# Ni2PdPtGe4 (Pm): finding the share of Ge replaced by Si that gives a chosen lattice parameter b

At what share of Ge replaced by Si does the lattice parameter b of Ni2PdPtGe4 (Pm) reach 3.467 Å, within 0.008 Å? Calculations with r2SCAN in VASP answer this question. The available runs are limited to 0, 25, 50, 75 and 100 %.

Starting at 25 %, we obtain 3.511 Å. This is too high. One run does not show which way to go, so a second run follows at 0 %. It gives 3.556 Å.

A straight line through the last two runs reaches the target at about 49 %. The nearest available setting is 50 %, and it gives 3.489 Å. A linear estimate from the last two runs puts the target near 66 %. We run at 75 %, the closest available setting, and obtain 3.449 Å. The search ends without a setting that meets the tolerance. The target of 3.467 Å is bracketed by the results for 50 % and 75 %, which are neighbours. Of these, 75 % comes closest, with 3.449 Å. Between the two results, a straight line meets the target near 64 %.